Among 15 crystals that contain gallium, we seek one whose bulk modulus is 190.08 GPa, within 6.00 GPa. Calculations with SevenNet-l3i5 in SevenNet check the candidates one at a time. For each candidate, the formation energy comes from earlier calculations. They are listed here.

\begin{tabular}{lr}
\hline
candidate & formation energy (eV/atom) \\
\hline
Ti3GaO6 (R3) & -2.59 \\
Ga4SbAsP2 (I-4) & -0.32 \\
Na2LiGa3Se3S3 (P31c) & -0.77 \\
AlGaInN3 (P3m1) & -0.54 \\
GaIn3N4 (P3m1) & -0.04 \\
Y3GaO6 (R3) & -3.03 \\
Al2GaBAs4 (Cm) & -0.22 \\
AlGaO3 (R3c) & -2.41 \\
Sc2AlGaInN5 (C2/m) & -0.91 \\
AlGa3Cu4O8 (P-3m1) & -1.51 \\
AlGaO3 (cubic perovskite) & -1.55 \\
Al3Ga3As2P4 (Pmm2) & -0.50 \\
AlGa5AsN5 (Cm) & -0.37 \\
GaInAsN (I2\_12\_12\_1) & -0.05 \\
Al4Ga8C3 (C2) & 0.20 \\
\hline
\end{tabular}

Earlier results for crystals that contain gallium show a pattern. Those with a higher formation energy mostly have a lower bulk modulus. This guides the choice of the next candidate. GaInAsN comes first. It gives 71.81 GPa. The result is below the target. We turn to a crystal with a lower formation energy: AlGaO3 (R3c), at -2.41 eV/atom. Its result is 211.18 GPa. That is too high. So the next crystal should have a higher formation energy. We pick AlGaO3 (cubic perovskite), with -1.55 eV/atom. It gives 185.53 GPa. This crystal is the one that was sought, and the search stops.